In this part we want to find the strain along [0001] under uniaxial stress at which the volume per atom of LaI (NiAs type) reaches 31.554 Å³, within 0.020 Å³. To answer this we ran calculations with PBEsol in the unnamed plane-wave code. The runs were limited to -2.4, -1.2, 0, +1.2 and +2.4 %, so no other settings were available to us.

The first run, at 0 %, gives 31.297 Å³.

Our current value is too low. From physics we expect that stretching a crystal usually gives it more volume. Following that, we chose +2.4 %, and it gave 31.551 Å³. This is close enough to 31.554 Å³, and we are done after two runs.